## Finding the biaxial strain in the (111) plane that gives Na2Zn3Te4 (P-43m) a chosen volume per atom

For Na2Zn3Te4 (P-43m), the volume per atom should reach 28.50 Å³, within 0.01 Å³. The task is to find the biaxial strain in the (111) plane at which this happens. Each run is an LDA calculation in VASP. Results can be computed for -0.5, 0, +0.5 and +1 %, but not for any other setting.

The search begins at 0 %. Here the result is 28.40 Å³.

So far the result is too low. Since stretching a crystal usually gives it more volume, the next setting should be +1 %. The run with +1 % gives 28.50 Å³. The target of 28.50 Å³ is met within the tolerance. The search took two runs.